**The maximum zone-centre phonon frequency without LO shift of crystals of four elements and the search for a target value**

Among 10 crystals of four elements, a crystal with a maximum zone-centre phonon frequency without LO shift of 476.60 cm⁻¹ is sought, with a tolerance of 20.00 cm⁻¹. Each candidate is calculated in turn, using PBEsol in VASP.

The candidates are listed below together with their bulk modulus. Each value is taken from earlier calculations.

```
candidate             bulk modulus (GPa)
ZnHg2Te2S (Imm2)                   49.90
ZnSiSbP (I2_12_12_1)               70.35
LuScTa2O8 (P2)                    162.89
MgPbSeS (P4/mmm)                   60.61
Zn3HgTe2S2 (P3m1)                  54.59
Si2GeSnO8 (Cmmm)                  249.91
ScAlIn2N4 (Cm)                    198.10
Mg3PbSe2S2 (Cmmm)                  66.43
GaInCdTe4 (P222)                   30.78
ZnCdNF (P3m1)                      81.85
```

Earlier results for crystals of four elements point to a relation between bulk modulus and maximum zone-centre phonon frequency without LO shift. A higher bulk modulus mostly comes with a higher maximum zone-centre phonon frequency without LO shift. The search is guided by this relation.

The first calculation is for Zn3HgTe2S2. It yields a maximum zone-centre phonon frequency without LO shift of 309.64 cm⁻¹. Being below the target, this calls for a candidate with a higher bulk modulus. ZnCdNF, at 81.85 GPa, gives 488.59 cm⁻¹. The result meets the target of 476.60 cm⁻¹ within the tolerance. This crystal is the one sought, and the search ends after two runs.